## Finding the share of P replaced by As that gives Ga3P2N (Cmc2_1) its target volume per atom

The question for Ga3P2N (Cmc2_1) is at which share of P replaced by As its volume per atom reaches 17.80 Å³, within 0.07 Å³. We answer it with LDA calculations in SIESTA. We can run the calculations at 0, 25, 50, 75 and 100 % and at no other settings.

Starting point: 25 %, which gives 16.76 Å³. This falls short of the target, but from one run the direction is unclear. A run at 50 % gives 17.10 Å³. We are heading the right way, just not far enough yet. At 75 % the result is 17.45 Å³. Still short of the target after a step in the right direction, we continue to 100 %, which gives 17.81 Å³. The search ends here, since this is within the tolerance. Total: four runs. An interpolation between the runs gives about 99.3 % as the setting for exactly 17.80 Å³.